Out of 12 crystals that contain zirconium, which one has a density of 11.115 g/cm³ (within 0.200 g/cm³)? To find out, we calculated the density for the candidates one after the other, using PET-OMat-S in UPET 0.3.1. The table below lists the mean atomic mass of each candidate, which we already know.

```
candidate           mean atomic mass (u)
ZrHfTi2N2 (P2_1)                      66
Zr3CrMo4N8 (P3m1)                     51
ZrTi5N6 (P-3m1)                       35
ZrTi2VN4 (P2/m)                       37
Cs2ZrZn3F12 (R-3m)                    43
ZrCu2PbSe4 (Pm)                       93
ZrTaNbN3 (Imm2)                       68
ZrGeO4 (P-4m2)                        38
NaYZr2O6 (Amm2)                       39
ZrHfTiN3 (Imm2)                       60
Zr2Hf3N5 (Immm)                       79
ZrTiN2 (R-3m)                         42
```

For crystals that contain zirconium, a higher mean atomic mass usually goes along with a higher density, based on earlier results. This helped us choose the next candidate. We started with ZrTi5N6, which gives 5.718 g/cm³. This is too low, so next we tried a crystal with a higher mean atomic mass: Zr2Hf3N5, whose mean atomic mass is 79 u. It gives 11.043 g/cm³. Since this is within the tolerance of the target, we can stop here.